At what pressure does the mean nearest-neighbour distance of Co3Ni5B4 (Amm2) reach 2.103 Å, to within 0.001 Å? Calculations with MACE-MPA-0 in MACE 0.3.16 answer the question. The calculations can only be run at a fixed set of settings, however: 0, 2, 4, 6 and 8 GPa.

At 0 GPa, the starting point, the result is 2.118 Å.

At this point the value is too high. It is well established that pressure usually brings the atoms closer together, so 2 GPa is the sensible next step. It gives 2.112 Å.

The change was in the right direction, though too small. Pushing on to 4 GPa gives 2.107 Å.

A straight line through the last two runs reaches the target at about 5.6 GPa. The nearest available setting is 6 GPa, which gives 2.102 Å.

That is within the tolerance, so the search stops here.